The question is which biaxial strain in the (001) plane brings the mean nearest-neighbour distance of SnGeSiC (Cm) to 2.146 Å, within 0.002 Å. Each run uses PBE in VASP 6.6.1. Runs can be made at -3, -1.5, 0, +1.5 and +3 % and at no other settings.

Starting at 0 % gives 2.124 Å. The value so far is too low. Since stretching a crystal usually moves its atoms apart, the next run uses +3 %, which gives 2.146 Å. That is close enough to 2.146 Å, within tolerance, so no further run is made.